The strain along [100] under uniaxial stress is varied until the calculated band gap of Si (C2/m) comes within 0.006 eV of 1.486 eV. All runs use PBE0@PBE in GPAW 26.7.0. Before these calculations, the structures had been relaxed with PBEsol. Runs are restricted to the settings 0, +1.2, +2.4 and +3.6 %.

The first run, at 0 %, gives 1.368 eV. The value from the first run was too low, and that run already used an extreme setting. So the search can only go one way. +1.2 % comes next and gives 1.425 eV. A linear estimate from the last two runs places the target near +2.5 %. The closest available setting is +2.4 %, which gives 1.463 eV. A straight line through the last two runs reaches the target at about +3.1 %. The nearest available setting, +3.6 %, gives 1.487 eV. As this is within the tolerance of the target value, no further runs were made. The search required four runs.